### Locating a crystal of a given transverse speed of sound among crystals that contain chlorine

The study searches 14 crystals that contain chlorine for one with a transverse speed of sound of 2.20 km/s, within 0.10 km/s. We compute the transverse speed of sound for one candidate after another, using SevenNet-0 in SevenNet. Each candidate already has a calculated volume per atom, shown in the table.

```json
[
  {"candidate": "Cs2Sr2BrCl5", "structure": "I4/mmm", "volume per atom (Å³)": 38.507},
  {"candidate": "CsGaCl3", "structure": "Fm-3m", "volume per atom (Å³)": 29.785},
  {"candidate": "Na2V3Cl8", "structure": "R-3m", "volume per atom (Å³)": 24.123},
  {"candidate": "NaCl", "structure": "rock salt", "volume per atom (Å³)": 22.998},
  {"candidate": "CsRbCl2O6", "structure": "R3m", "volume per atom (Å³)": 20.518},
  {"candidate": "Sc3C2Cl", "structure": "P-3m1", "volume per atom (Å³)": 14.631},
  {"candidate": "Na3LiH8Cl4O4", "structure": "C2/m", "volume per atom (Å³)": 13.707},
  {"candidate": "Pb2ClF3", "structure": "R3m", "volume per atom (Å³)": 21.733},
  {"candidate": "Cs2CdPbBr3Cl3", "structure": "Pmmm", "volume per atom (Å³)": 36.717},
  {"candidate": "LiCl", "structure": "rock salt", "volume per atom (Å³)": 16.944},
  {"candidate": "Ti2NClF2", "structure": "Pmmm", "volume per atom (Å³)": 13.659},
  {"candidate": "Cs3Mg3Br5Cl4", "structure": "P-1", "volume per atom (Å³)": 31.525},
  {"candidate": "HfNbCl6", "structure": "Fm-3m", "volume per atom (Å³)": 30.224},
  {"candidate": "SrCl2", "structure": "fluorite", "volume per atom (Å³)": 29.212}
]
```

The choice follows a trend in earlier results for crystals that contain chlorine: a larger volume per atom usually comes with a lower transverse speed of sound.

We begin with Sc3C2Cl, which gives 4.22 km/s.

The result exceeds the target. We therefore pick Cs3Mg3Br5Cl4, whose volume per atom is larger at 31.525 Å³, and obtain 1.51 km/s.

From a linear estimate, the target lies at a volume per atom of about 27.224 Å³. Among the candidates left, SrCl2 is closest with 29.212 Å³, giving 2.26 km/s.

That matches the target of 2.20 km/s, and the search stops after three runs.